Which biaxial strain in the (001) plane brings the strain normal to the plane of InCuTe2 (I-42d) to 1.807 %, within 0.400 %, was established by successive CHGNet 0.3.0 calculations with the chgnet package. Only the settings -2, -1, +1 and +2 % can be examined, as the runs are restricted to these values.

Starting at +2 %, the calculation gives -4.195 %. Because a crystal that is stretched in a plane usually gets thinner across it, a result that is too low points to the side of the range where +1 % lies, and the run at that setting gave -2.250 %.

The straight line connecting the two latest results crosses the target at about -1.1 %, and the nearest available choice, -1 %, gives 1.639 %. That result falls within the tolerance, which brought the search to an end.